We want the band gap of Si3N4 (P6_3/m) to be 3.300 eV, within 0.100 eV, and vary the share of Si replaced by Ge to get there. The calculations use PBEsol in Quantum ESPRESSO. Only the following settings can be run: 0, 33.3, 50, 83.3 and 100 %.

A first calculation at 0 % gives 4.176 eV.

First run: extreme setting, value too high. Only the settings on one side remain, so 33.3 % comes next. Result: 3.655 eV.

From the last two results, a straight line meets the target at roughly 56 %. The run at 50 %, the closest available, gives 3.274 eV.

That is close enough to the target 3.300 eV, and the search ends after three runs.